Data on Al2O3 (R3m): minimum direct gap versus strain along [11-20] under uniaxial stress

The search described below seeks the strain along [11-20] under uniaxial stress at which Al2O3 (R3m) has a minimum direct gap of 4.010 eV, within 0.006 eV, with every run done with PBE in VASP. Runs are available at -1.5, -0.75, 0, +0.75 and +1.5 % and at no other settings, which means the setting in question can only be one of these.

A first calculation at +0.75 % yields 3.976 eV.
Being too low, this value calls for a second run to settle the direction, made at −0.75 % and giving 4.038 eV.
From a straight line through the last two runs, the target should be reached at about −0.07 %. The next run is therefore made at 0 %, the nearest setting available, and gives 4.007 eV.
The result is within the tolerance of the target, which concludes the search.